Which of the crystals that contain oxygen has the desired refractive index?

Here, 9 crystals that contain oxygen are candidates for a refractive index of 2.09, with a tolerance of 0.01. Their refractive indices are calculated singly with r2SCAN, run in the unnamed code, until one fits. Earlier calculations provide the band gap of each candidate, as listed below.

| candidate | band gap (eV) |
|---|---|
| Ba3Ta2O8 (R-3m) | 5.2 |
| Bi2SO2 (Pnnm) | 1.2 |
| Lu3YO6 (Cm) | 4.7 |
| Na2H6SeSO10 (P1) | 4.8 |
| ZnIn2SnO6 (R3) | 1.9 |
| SrMg2O3 (Immm) | 4.1 |
| SrO (P6_3/mmc) | 3.0 |
| ZnSnO3 (R-3) | 2.2 |
| HfSnO4 (Cm) | 3.3 |

The choice of candidates is guided by a trend seen in earlier results for crystals that contain oxygen, in which a larger band gap is mostly accompanied by a lower refractive index. For Na2H6SeSO10, the first crystal examined, the result is 1.49. Too low, then. Moving to a smaller band gap leads to SrO (3.0 eV), for which the calculation returns 1.78. Since the value is too low, the next candidate should have a smaller band gap. ZnIn2SnO6, with 1.9 eV, gives 2.09. This crystal fulfils the requirement, and no further candidates need to be examined.